Here the task is to find the strain along [001] under uniaxial stress that brings the mean nearest-neighbour distance of InP (zinc blende) to 2.5761 Å, with a tolerance of 0.0008 Å. The runs are done with PBE in VASP 6.6.1. For this question I work with the settings -3, -1.5, 0, +1.5 and +3 % only, because those are the ones at which a run can be done.

I begin at 0 %, which gives 2.5802 Å. The current result is too high. I use the fact that stretching a crystal usually moves its atoms apart, so −3 % is the natural next step. It gives 2.5734 Å. A linear estimate based on the last two runs points to about −1.8 %. At −1.5 %, the nearest available setting, the result is 2.5765 Å. This is near enough to 2.5761 Å, and the search is finished.